The question for CrCd2O4 (I4/mmm) is which pressure puts its density at 7.35 g/cm³, allowing 0.03 g/cm³ either way. We find out with PBE calculations in VASP 6.6.1. Only the settings 0, 5, 10 and 15 GPa were available for the calculations.

Our first run is at 0 GPa, and it comes out at 6.78 g/cm³. The value so far is too low. Since pressure raises the density, the next setting should lie on the side that corrects this, so we try 10 GPa, which gives 7.18 g/cm³. A linear estimate from the last two runs puts the target near 14.3 GPa, so we run at 15 GPa, the closest setting available, and get 7.35 g/cm³. With this result inside the tolerance, we can stop the search.